## Which strain along [010] under uniaxial stress brings Ge2N2O (Cmc2_1) to the desired uniaxial stress

The question was at which strain along [010] under uniaxial stress the uniaxial stress of Ge2N2O (Cmc2_1) comes to -2.59 GPa, within 0.30 GPa. I answered it by calculations with PET-MAD-S 1.6 in UPET. Please keep in mind that the runs are restricted to -2, -1, +1 and +2 %.

The starting point was -1 %, where the result was -1.38 GPa. It is known that more stretching needs more tensile stress. As the value was too high, the next run used -2 %, and the result was -2.73 GPa. As this is within the tolerance, no further runs were needed. The search took two runs in total. If one interpolates between the runs, a value of exactly -2.59 GPa corresponds to about -1.90 %.